For 8 point defects in crystals that contain titanium I look for a defect formation energy of 8.315 eV, allowing 0.300 eV. The defect formation energy is calculated in Quantum ESPRESSO with PBEsol, one candidate after another.

Earlier calculations give the following values of outward shift of the neighbours for the candidates.

| candidate | crystal structure | defect | mean outward shift of neighbours (Å) |
|---|---|---|---|
| BaTiO3 | R3m | O vacancy, cell of 34 atoms | 0.24 |
| Ti3NbO8 | Cmmm | Ti vacancy (site 1 of 2), cell of 23 atoms | 0.17 |
| TiGa | P4/mmm | Ti-on-Ga antisite, cell of 32 atoms | 0.00 |
| TiSiO4 | Cmmm | Ti-on-Si antisite, cell of 24 atoms | 0.12 |
| TiNb7N8 | Pmm2 | N vacancy (site 1 of 4), cell of 31 atoms | 0.01 |
| Zr2HfTiO8 | Cmmm | O vacancy (next to 1 Ti and 2 Zr), cell of 23 atoms | 0.02 |
| SrTi2PbO6 | Amm2 | O vacancy (site 2 of 4), cell of 29 atoms | 0.12 |
| LiTi2InO6 | R3 | Ti vacancy (site 1 of 2), cell of 39 atoms | 0.32 |

Earlier results for point defects in crystals that contain titanium show that those with a larger outward shift of the neighbours mostly have a higher defect formation energy, and I use this to guide the choice.

A first calculation, for the Ti-on-Si antisite in TiSiO4, gives a defect formation energy of -0.833 eV. The result stays under the target, so the next candidate should have a larger outward shift of the neighbours. For the Ti vacancy in LiTi2InO6, with 0.32 Å, I get 15.079 eV. From the last two results, a straight line points to an outward shift of the neighbours of about 0.23 Å. I take the O vacancy in BaTiO3, whose outward shift of the neighbours of 0.24 Å is the closest remaining, and get 5.124 eV. After three runs, I have not found a suitable crystal. The results and the search rule place the outward shift of the neighbours of the wanted crystal between 0.24 Å and 0.32 Å, and no candidate left untried lies in that interval. The nearest value I obtained was 5.124 eV, for the O vacancy in BaTiO3.